## Computational search for a given volume per atom in crystals that contain oxygen

The volume per atom of 9 crystals that contain oxygen is computed candidate by candidate at the PBEsol level in VASP until a value of 11.39 Å³ within 0.10 Å³ is obtained. The candidates are listed below together with their known mean atomic masses.

| candidate | mean atomic mass (u) |
|---|---|
| SnSiO4 (I4_1/amd) | 35.13 |
| Zn2SiH2O5 (Imm2) | 24.09 |
| Pt2SeO (P4/mmm) | 121.28 |
| Ba2Sr3Ta2Nb2O15 (P3m1) | 55.22 |
| MgTaNbO6 (P-42_1m) | 43.79 |
| Sr2ZrRuO6 (Amm2) | 46.35 |
| NbNO5 (P4/nmm) | 26.70 |
| CaH12Br2O6 (P321) | 14.67 |
| NaNO3 (R3m) | 17.00 |

For crystals that contain oxygen, it is known from earlier results that the volume per atom is mostly larger where the mean atomic mass is higher. This relation is applied when candidates are chosen.

A value of 10.59 Å³ is obtained for NbNO5, the first candidate.

The result lies below the target, and the next candidate is therefore MgTaNbO6, whose mean atomic mass is higher at 43.79 u. A value of 11.37 Å³ is obtained.

This crystal is therefore the one sought, and the search was ended after two runs.